At which thickness of a hydrogen-capped film with (110) faces does the electron affinity of SiC (zinc blende) reach 3.22 eV, within 0.03 eV? PBE calculations in VASP 6.6.1 are used to find out. Calculations are available only at 6.2, 9.3, 12.4 and 15.5 Å.

Starting from 6.2 Å gives 2.70 eV.

At the end of the range, the first run fell short of the target. That leaves the settings on one side only. With 12.4 Å, the result is 3.24 eV.

This meets the target within the tolerance, which ends the search.